The problem is to find the biaxial strain in the (0001) plane at which the in-plane stress of InAlN2 (P3m1) reaches 2.71 GPa, within 0.60 GPa. Calculations with PET-OMat-S in UPET 0.3.1 are used to answer it. Runs may be carried out at -2, -1, +1 and +2 %, and at no other settings.

A first calculation at -1 % gives a value of -3.18 GPa. Because more stretching needs more tensile stress, a result that is too low tells us on which side of the current setting to look. The next run uses +1 % and yields 2.95 GPa. This value is close enough to 2.71 GPa, and the search is complete after two runs.